Which of 8 films that contain antimony reaches an ionisation energy of 4.849 eV, to within 0.050 eV? Candidates are calculated in turn with PBE+D3(BJ) in CP2K 2026.2.

Earlier calculations provide the band gap of all candidates, as summarized below.

```
candidate,crystal structure,film,band gap (eV)
Al4SbAs3(10-10),–,"14 Å, Sb at the surface",0.69
SrCd2SbAs(11-20),–,"9 Å, As at the surface",0.40
AlGaInSb3(11-20),P3m1,4.4 Å,1.10
In5SbAs2P2(100),Imm2,6.6 Å,0.54
SrCd2Sb2(11-20),–,"9 Å, Sb at the surface",0.61
BiSb3Te4Se2(010),Cm,4.2 Å,1.23
GaAlSb2(11-20),R3m,8.8 Å,0.65
SrCd2SbP(11-20),–,"9 Å, P at the surface",0.46
```

Among films that contain antimony, a larger band gap mostly goes with a higher ionisation energy, according to earlier results. The search uses this trend to pick the next candidate.

First, Al4SbAs3(10-10) is calculated, giving an ionisation energy of 4.428 eV. A value that is too low calls for a larger band gap, so AlGaInSb3(11-20), whose band gap is 1.10 eV, is calculated next, giving 4.830 eV. This is the crystal sought, and the search ends.